The question is which biaxial strain in the (001) plane brings the mean nearest-neighbour distance of NbVS4 (Cmmm) to 2.3761 Å, within 0.0002 Å. Calculations with MACE-MPA-0 in MACE 0.3.16 answer it. Runs are possible only at 0, +1, +2 and +3 %.

The search starts at +1 %. The result is 2.3666 Å.

So far the result is too low. Since stretching a crystal usually moves its atoms apart, the next setting is +2 %. It gave 2.3760 Å.

This is close enough to 2.3761 Å. The search is complete.